**Looking for a crystal with a chosen mean nearest-neighbour distance among crystals that contain oxygen**

In this part I wanted to find out which of 11 crystals that contain oxygen has a mean nearest-neighbour distance of 1.947 Å, within 0.020 Å. I calculated the mean nearest-neighbour distance for one candidate at a time with SevenNet-0 in SevenNet. For every candidate the mean atomic mass was known beforehand, as shown in the table.

| candidate | mean atomic mass (u) |
|---|---|
| Cr2CuO4 (spinel) | 33 |
| Sc2GaInO6 (P-3m1) | 37 |
| CdSnO3 (R-3) | 56 |
| Lu2MgO4 (I4/mmm) | 63 |
| CuAsC2O6 (R-3) | 26 |
| AlFeBi2O6 (R3) | 60 |
| Sc2HfPbO6 (P4/mmm) | 57 |
| AlPO4 (P6_422) | 20 |
| Ba2ScNbO6 (Fm-3m) | 51 |
| ZrTiPb2O6 (Pmm2) | 65 |
| GeO2 (P4_12_12) | 35 |

Earlier results for crystals that contain oxygen show that those with a higher mean atomic mass mostly have a larger mean nearest-neighbour distance. I used this to guide my choice. I began the search with Ba2ScNbO6 and obtained 2.224 Å. To bring the result down, I went to Cr2CuO4, which has a lower mean atomic mass (33 u). Its result was 2.005 Å. A straight line through the last two results puts the target at a mean atomic mass of about 28 u. Of the candidates left, CuAsC2O6 (26 u) comes nearest, and it gave 1.482 Å. In the end, the search gave no crystal in the range I needed. My results and the search rule placed the wanted mean atomic mass between 26 u and 33 u, and none of the candidates still open to me has a value there. The nearest result I obtained belongs to Cr2CuO4, with 2.005 Å.